Pressure as a means of fixing the band gap of MgSnS2 (P4mm)

Aim: to find the pressure at which the band gap of MgSnS2 (P4mm) reaches 0.24 eV, within 0.03 eV. Method: rev-vdW-DF2 calculations in Quantum ESPRESSO. No setting other than 0, 1, 2 and 4 GPa can be used in the runs.

First setting: 0 GPa. Result: 0.65 eV. The first run used an end setting of the range and its result was too high, so only settings on one side remain. The next is 1 GPa, which gives 0.49 eV. Estimate (straight line through the last two runs): about 2.6 GPa. Next run at 2 GPa, nearest available. Result: 0.24 eV. This meets the target of 0.24 eV within the tolerance, and the search stops here.